Screening crystals that contain lead for a wanted formation energy

Goal: find, among 13 crystals that contain lead, a crystal whose formation energy is −0.47 eV/atom give or take 0.10 eV/atom. Method: MACE-MPA-0, code: MACE, one crystal per run. The following table collects the mean nearest-neighbour distance of the candidates from earlier calculations.

```
candidate           mean nearest-neighbour distance (Å)
TaAlPb2O6 (Fm-3m)                                  2.13
TiAl2PbO6 (R32)                                    1.92
ZnSiPb (P6_3/mmc)                                  2.95
ZrTiSnPb3O9 (Cm)                                   2.07
Ge7Pb (I-42m)                                      2.51
CaZr2PbO6 (Cmmm)                                   2.21
SiSn2PbO8 (I-4m2)                                  1.90
ZnPbS2 (R-3m)                                      2.70
Si4GeSn2PbO16 (Cm)                                 1.85
RuSnPb2O6 (I4/m)                                   2.15
SnPb5Te6 (C2/m)                                    3.25
NbSnPb2O6 (Pmm2)                                   2.06
TiNbPb2O6 (P4mm)                                   2.05
```

For crystals that contain lead, earlier results show a formation energy that is mostly higher where the mean nearest-neighbour distance is larger. We let this guide which candidate to try. We begin with ZrTiSnPb3O9 and obtain −2.20 eV/atom. Since we fell short, we look for a larger mean nearest-neighbour distance. ZnPbS2, at 2.70 Å, gives −0.46 eV/atom. The result lies within the tolerance, so this crystal is the one we wanted.